Here is a search problem. For TaO2F (P4_2/mmc), at which pressure does the mean nearest-neighbour distance come to 1.9536 Å within 0.0010 Å? The runs use PBE in SIESTA. Only the settings 0, 1.5, 3, 4.5 and 6 GPa are open to us, so we work with these.

We start at 0 GPa. The result is 1.9631 Å. The value so far is too high. Since pressure usually brings the atoms closer together, the next setting should be 1.5 GPa. It gives 1.9580 Å.

Drawing a straight line through the last two points, we expect the target near 2.8 GPa. We run the closest setting, 3 GPa, and get 1.9532 Å. We are within the tolerance now, and the search stops.